We searched 15 crystals that contain indium for a shear modulus of 22.92 GPa (tolerance 2.00 GPa), calculating one candidate after another with PET-MAD-S 1.6 in UPET 0.3.1.

The mean nearest-neighbour distance of each candidate is already known from earlier calculations:

```
candidate,mean nearest-neighbour distance (Å)
AlGa3In4SbN7 (Pm),2.0365
YGa2InN4 (P2/m),2.1762
GaIn5As3P3 (Cm),2.5247
Al2In6SbAsP6 (Cm),2.4685
AlGa4InAs2P4 (Cm),2.3904
YGaIn2O6 (R3),2.0549
AlGa3In4Sb4As4 (R3m),2.5517
Al3Ga2InP6 (P31m),2.3799
Ga3In2AuSb6 (P3m1),2.6842
GaIn2Te2Se (Immm),2.9346
Sc5InN6 (Cm),2.1408
Al9GaIn2N12 (P31m),1.9098
YGaIn4N6 (Cm),2.0763
In2Cu2SeS3 (C2),2.3643
Ga2InSb2P (I-4m2),2.5745
```

For crystals that contain indium, earlier results show that a larger mean nearest-neighbour distance mostly goes with a lower shear modulus. The choice of candidate follows this. The search starts with YGa2InN4, giving 82.46 GPa. That is too high, so next is a crystal with a larger mean nearest-neighbour distance: GaIn2Te2Se, at 2.9346 Å. It gives 21.56 GPa. This meets the target of 22.92 GPa, so it is the crystal in question.